Locating a given formation energy among crystals of space group C2/m

Among 9 crystals of space group C2/m, a crystal with a formation energy of -0.413 eV/atom, to within 0.080 eV/atom, was sought. Candidates were calculated one after another with PET-MAD-S 1.6, using UPET. Values of the mean nearest-neighbour distance for each candidate were available from earlier calculations and are listed in the following table.

| candidate | mean nearest-neighbour distance (Å) |
|---|---|
| Y2Sc3N5 | 2.2701 |
| AlGaS3 | 2.2946 |
| Pb12TeSeS10 | 2.9918 |
| PdPt4 | 2.7577 |
| Ag3SbTe4 | 2.8681 |
| TiNbAl6 | 2.7042 |
| Na6ZnGa2 | 2.8809 |
| TiNb2N3 | 2.1298 |
| Sc3AlN4 | 2.1499 |

The choice of candidates was guided by earlier results for crystals of space group C2/m, in which the formation energy was mostly higher where the mean nearest-neighbour distance was larger. The first candidate was Ag3SbTe4, whose formation energy came out as -0.066 eV/atom. To lower the result, a candidate with a smaller mean nearest-neighbour distance was selected, namely TiNbAl6 (2.7042 Å). It gave -0.456 eV/atom. The value agreed with the target of -0.413 eV/atom, so this crystal was taken as the one sought.